The task is to find the pressure at which ZrNi2Si2 (I4/mmm) has an elastic constant C12 of 143.25 GPa, allowing a deviation of 2.00 GPa. To do so, we perform calculations with PBEsol in VASP. The available settings are limited to 0, 2.5, 5 and 7.5 GPa, and the answer must be sought among these.

At 0 GPa, the calculated value is 112.49 GPa.

With the first run at an end of the range and its result too low, the remaining candidates lie on one side. 5 GPa is run next and gives 133.10 GPa.

If we draw a straight line through the last two runs, it meets the target at roughly 7.5 GPa. We therefore take the nearest available setting, 7.5 GPa, and obtain 143.15 GPa.

With this result the target is met within the tolerance. In total the search required three runs.